### The volume per atom of BN (P6_3/mmc) as a function of the share of N replaced by P

Calculations with VASP, using r2SCAN+rVV10, are employed to determine the share of N replaced by P at which the volume per atom of BN (P6_3/mmc) equals 11.28 Å³ to within 0.40 Å³. Calculations are, however, available only at 0, 33.3, 66.7, 83.3 and 100 %, so the answer must be drawn from these settings alone.

We begin at 0 %, which gives 8.76 Å³. 33.3 % is taken next, because the first run, made at the outermost setting, returned a value that was too low and so left only one direction open. The value at 33.3 % is 11.16 Å³. The target of 11.28 Å³ is thereby met to within the tolerance, and the search stops here.